Adjusting pressure to reach a target density in CaMg2HgO4 (R3m)

Target: a density of 6.864 g/cm³ for CaMg2HgO4 (R3m), within 0.040 g/cm³. Setting varied: pressure. Method: PBE+D3(BJ) in VASP 6.6.1. Keep in mind that the calculations are available at 0, 5, 10, 15 and 20 GPa and at no other settings.

We start at 0 GPa. This gives 6.260 g/cm³.

At this point the result is too low. It is known that pressure raises the density. Following that, the next run uses 10 GPa, and the value there is 6.681 g/cm³.

A straight line through the last two runs reaches the target at about 14.3 GPa. The nearest available setting is 15 GPa, which gives 6.864 g/cm³.

Done after three runs: the setting 15 GPa gives 6.864 g/cm³, within tolerance.

The following table gives each run in turn, in the same order as they were made.

| pressure (GPa) | density (g/cm³) |
|---|---|
| 0 | 6.260 |
| 10 | 6.681 |
| 15 | 6.864 |